Aim of these runs: find the thickness of a film with (110) faces at which the ionisation energy of InN (zinc blende) comes to 5.40 eV within 0.01 eV. Method: PBE, program: SIESTA 5.4.2. Runs are possible at 3.5, 7.1, 10.6 and 14.1 Å only, so I have to work with those points.

At 7.1 Å the first run gives 5.24 eV. That is too low, and one run does not tell me which way to move, so I try 3.5 Å next. It gives 5.40 eV. That is inside the tolerance, and I need no further runs.